Calculations with PET-OMat-S+D3(BJ) in UPET were used to find the biaxial strain in the (001) plane giving NiRuSi2 (P2_1) a density of 7.82 g/cm³, within 0.01 g/cm³. No runs were possible between or beyond the listed settings, which were -3.6, -2.4, -1.2 and 0 %.

A first run at 0 % gave 7.56 g/cm³. The next setting, -1.2 %, was chosen on the side indicated by the fact that stretching a crystal usually lowers its density, as the value so far was too low. It gave 7.65 g/cm³. A straight line through the last two runs reached the target at about -3.5 %. The nearest setting available, -3.6 %, gave 7.81 g/cm³. That met the target of 7.82 g/cm³ within the tolerance, so the search stopped.